BN (Fmm2): the number of layers that gives a minimum direct gap of 4.19 eV within 0.03 eV is sought. Each run uses PBE in GPAW 26.7.0. Geometry came from a prior rev-vdW-DF2 relaxation. We can compute at 1, 2, 3 and 4 layers, and at no setting in between.

The starting run, at 2 layers, yields 4.35 eV.

Above target. One run does not show which way to go, so 1 layer is tried next: 4.67 eV.

The result moved away from the target, so 4 layers, on the other side, is next: 4.08 eV.

Target bracketed by 2 layers and 4 layers. At 3 layers, in between, the result is 4.18 eV.

That meets the target of 4.19 eV within tolerance. Search closed after four runs.